To find the share of Li replaced by Au that brings the formation energy of CsLi3S2 (P-3m1) to -0.650 eV/atom, within a tolerance of 0.050 eV/atom, a sequence of PBE calculations was run with GPAW. Only the settings 0, 33.3, 66.7 and 100 % are accessible to the calculations, which restricts the comparison to these points.

The first run, at 66.7 %, gives -0.765 eV/atom. Being too low, the value calls for a second run to find the direction, and at 0 % this yields -1.035 eV/atom. A straight line through the last two runs reaches the target at about 95 %, and the nearest available setting, 100 %, gives -0.509 eV/atom. Although the neighbouring settings 66.7 % and 100 % bracket the target of -0.650 eV/atom, neither result lies within the tolerance, so no setting meets the requirement. Of the two, 66.7 % comes closest with -0.765 eV/atom, and linear interpolation places the target at about 82 %.